Calculations with PBE+D3, run in CP2K 2026.2, were used to find the pressure that brings the lattice parameter a of Cd3Te2Se (P3m1) to 4.4284 Å, allowing a deviation of 0.0070 Å. For this question the available runs cover 0, 1.5, 3, 4.5 and 6 GPa only.

The opening run is made at 0 GPa and comes out at 4.5445 Å. Given that pressure usually shortens the lattice parameters, a result that is too high calls for a move toward 3 GPa. The run there gives 4.4519 Å.

The last step went the right way but not far enough, so the next run is at 4.5 GPa, further on, and gives 4.4150 Å. The search ends without a setting inside the tolerance. The target of 4.4284 Å lies between the results for 3 GPa and 4.5 GPa, which are neighbours among the available settings, but both miss it. The closest is 4.5 GPa, with 4.4150 Å. Interpolating linearly between them places the target at roughly 4.0 GPa.

The following table gathers all of these runs in the order in which they were carried out.

| pressure (GPa) | a (Å) |
|---|---|
| 0 | 4.5445 |
| 3 | 4.4519 |
| 4.5 | 4.4150 |